Which of 14 crystals that contain cadmium has a formation energy of −0.53 eV/atom, within 0.04 eV/atom? The formation energy was calculated with WC in SIESTA 5.4.2, one candidate at a time. We already know the mean atomic mass for all candidates, as shown below.

```
candidate    structure  mean atomic mass (u)
Be3Cd3Se5S        P3m1                 65.93
AlCdS2Cl          P2/m                 47.79
Zn3CdSe4         P-43m                 78.05
K4CdBi2           R-3m                 98.11
ScCdS2Cl          P2/m                 51.39
ZnCd3TeSeS2         Pm                 84.16
CdS             P6_3mc                 72.23
MgZnCd2O4        P-4m2                 47.31
Cd8Se3S5          P3m1                 81.03
MgZnCdS3          P3m1                 49.71
CdCoSb4         P2_1/c                109.73
Cd5Se4S          I-4m2                 91.00
ZnCdO2          Pmc2_1                 52.45
MgZn2CdSeS3         Cm                 55.33
```

The choice is guided by earlier results for crystals that contain cadmium. In these, crystals with a higher mean atomic mass mostly also have a higher formation energy.

1. The first candidate is MgZn2CdSeS3, whose formation energy comes out at −0.93 eV/atom.
2. The result lies below the target. We therefore moved to a higher mean atomic mass and tried CdS (72.23 u), which gives −0.64 eV/atom.
3. The last two results, joined by a straight line, suggest a mean atomic mass of about 78.64 u. The nearest candidate still available is Zn3CdSe4 at 78.05 u. It gives −0.58 eV/atom.
4. A linear estimate from the last two results points to a mean atomic mass near 82.90 u. The closest remaining candidate is ZnCd3TeSeS2, at 84.16 u, which yields −0.53 eV/atom.

So this is the crystal we were after, and no further candidates need checking.